### A crystal of the required effective electron mass among crystals that contain zinc

Out of 14 crystals that contain zinc, the aim was to find one with an effective electron mass of 0.287 mₑ, allowing 0.020 mₑ. Candidates were calculated one after another with vdW-DF-C09 in SIESTA 5.4.2. The band gap of each candidate was already known from earlier calculations and is listed below.

```json
[
  {"candidate": "Zn2CdSnO4", "structure": "Pm", "band gap (eV)": 1.271},
  {"candidate": "MgZnCd2S4", "structure": "Cm", "band gap (eV)": 1.719},
  {"candidate": "Sc2Zn2S5", "structure": "P-3m1", "band gap (eV)": 1.232},
  {"candidate": "Li2ZnSnS4", "structure": "I-42m", "band gap (eV)": 1.657},
  {"candidate": "SrCaZnWO6", "structure": "Pc", "band gap (eV)": 3.075},
  {"candidate": "MgZnO2", "structure": "Ima2", "band gap (eV)": 1.835},
  {"candidate": "Zn2AsI", "structure": "R3m", "band gap (eV)": 0.495},
  {"candidate": "ZnAg2GeTe2Se2", "structure": "P1", "band gap (eV)": 0.405},
  {"candidate": "KNaZn2F6", "structure": "Fm-3m", "band gap (eV)": 3.862},
  {"candidate": "TiZnO3", "structure": "I4/mcm", "band gap (eV)": 1.620},
  {"candidate": "MgZnGeO4", "structure": "Imma", "band gap (eV)": 1.784},
  {"candidate": "ZnTe", "structure": "zinc blende", "band gap (eV)": 1.209},
  {"candidate": "MgZn5Te3S3", "structure": "P31m", "band gap (eV)": 0.304},
  {"candidate": "Zn2GeO4", "structure": "spinel", "band gap (eV)": 1.324}
]
```

The choice was guided by earlier results for crystals that contain zinc: among them, a larger band gap mostly came with a larger effective electron mass. For the first candidate, Zn2GeO4, the calculation gave 0.219 mₑ. Since the value was below the target, the search moved to a larger band gap with TiZnO3, at 1.620 eV, which gave 0.299 mₑ. This crystal fell within the tolerance, so the search was complete after two runs.